The question for SiO2 (rutile) is at which shear strain between [001] and [110] its minimum direct gap reaches 5.013 eV, within 0.005 eV. We are answering it with PBE calculations in VASP. The available settings are 0, +2.25, +4.5 and +6.75 %, and nothing in between can be run.

First up is the run at 0 %, which gives 5.028 eV.

A value that is too high from the very end of the range narrows things down to one side. Our next run therefore used +2.25 %, and it returned 5.016 eV.

This meets the target: +2.25 % gives 5.016 eV, after two runs.